Screening crystals of space group R3m for a target elastic constant C11

Among 13 crystals of space group R3m, a crystal is sought whose elastic constant C11 lies within 20 GPa of 143 GPa. The elastic constant C11 is obtained candidate by candidate from MACE-MPA-0 calculations in MACE 0.3.16. For each candidate, the formation energy has been determined in earlier calculations. These values are as follows.

\begin{tabular}{lr}
\hline
candidate & formation energy (eV/atom) \\
\hline
Al5SbAs4 & -0.4014 \\
TaNbSiC & -0.4632 \\
ZrTaSiN & -0.7667 \\
LiFe6SiGe3 & -0.1863 \\
InBN2 & 0.1379 \\
InAu2Sn2Pb & -0.1480 \\
V2Ga2Fe3Co & -0.2783 \\
Al3CuAg & -0.0211 \\
Al2B2Sb2AsP & -0.0216 \\
TiMoCN & -0.7796 \\
Hf4TiCN4 & -1.6603 \\
HfVCN & -1.0482 \\
In4SiPb & 0.1770 \\
\hline
\end{tabular}

The choice among the candidates draws on earlier results for crystals of space group R3m, in which those with a higher formation energy mostly have a lower elastic constant C11.

1. The first candidate is TiMoCN, whose elastic constant C11 comes out as 425 GPa.
2. Because the result is too high, a candidate with a higher formation energy followed, namely In4SiPb with 0.1770 eV/atom. The calculated value is 34 GPa.
3. The last two results, taken on a straight line, point to a formation energy of approximately −0.0897 eV/atom. This is best matched among the remaining crystals by InAu2Sn2Pb, with −0.1480 eV/atom. The result was 75 GPa.
4. A linear estimate from the last two results suggests a formation energy of roughly −0.6870 eV/atom. The closest remaining candidate is ZrTaSiN, with −0.7667 eV/atom, whose calculation yielded 230 GPa.
5. Joining the last two results by a straight line gives a formation energy of about −0.4194 eV/atom for the target. Among those left, Al5SbAs4 (−0.4014 eV/atom) is nearest, and its result was 123 GPa.

As this agrees with the target of 143 GPa, the crystal in question is the one sought, found after five runs.